## YB2 (P6/mmm): finding the right pressure for a target linear thermal expansion coefficient at 300 K

Looking for the pressure that puts the linear thermal expansion coefficient at 300 K of YB2 (P6/mmm) at 4.5 ×10⁻⁶/K to within 0.1 ×10⁻⁶/K, using PBEsol calculations in VASP 6.6.1. The available settings are limited to 0, 4, 8 and 12 GPa, and the answer must be sought among these.

The first run, at 0 GPa, gives 5.9 ×10⁻⁶/K.

Since the first run already used an extreme setting and its value was too high, the search can only move one way. 8 GPa is next and gives 4.5 ×10⁻⁶/K.

Close enough to 4.5 ×10⁻⁶/K, so we're done.